The aim was to find, among 15 crystals of space group Cmce, one whose density is 8.83 g/cm³ to within 0.40 g/cm³. I used PBE in VASP and calculated one candidate at a time.

I already had the mean atomic mass for each candidate, as given below.

| candidate | mean atomic mass (u) |
|---|---|
| PbO2 | 80 |
| MgH2 | 9 |
| Sn | 119 |
| Mn | 55 |
| W | 184 |
| Mo | 96 |
| Hf | 178 |
| ZrPb2O4 | 81 |
| SnO | 67 |
| Ga | 70 |
| O | 16 |
| Mg | 24 |
| Cd | 112 |
| Cu | 64 |
| In | 115 |

Among crystals of space group Cmce, earlier results show that those with a higher mean atomic mass mostly have a higher density. I used this to guide the choice.

I started with MgH2, which gives 1.61 g/cm³. That is too low, so I turned next to a crystal with a higher mean atomic mass: Mo, whose mean atomic mass is 96 u. It gives 8.66 g/cm³. I therefore take this crystal as the answer to the search, after two runs in total.